# Solution: the pressure needed for a given minimum direct gap of F (R-3m)

Problem: find the pressure for which the minimum direct gap of F (R-3m) is 2.985 eV, within 0.020 eV. Method: calculations with r2SCAN+D4, carried out in VASP. All crystal structures had first been relaxed with HSE06+D3, and the calculations start from these. Calculations can only be carried out at the following settings: 0, 2, 4, 6 and 8 GPa.

At 0 GPa, the first calculation gives 3.745 eV.

Next comes 2 GPa, which gives 3.381 eV. It is chosen because the first run, made at the extreme setting, gave a value that was too high, so only settings on the opposite side are left to try.

The linear estimate from the last two runs is about 4.2 GPa. The closest setting we can use is 4 GPa, and there the result is 3.192 eV.

A linear estimate based on the last two runs gives about 6.2 GPa. Running at the nearest setting, 6 GPa, yields 3.041 eV.

Since the last step helped but fell short, the next run goes further, to 8 GPa, and gives 2.918 eV.

The closest result is the one for 6 GPa, at 3.041 eV, but it is still outside the tolerance. The target of 2.985 eV lies between the results for the neighbouring settings 6 GPa and 8 GPa, and a straight line between those two results reaches it at about 6.9 GPa.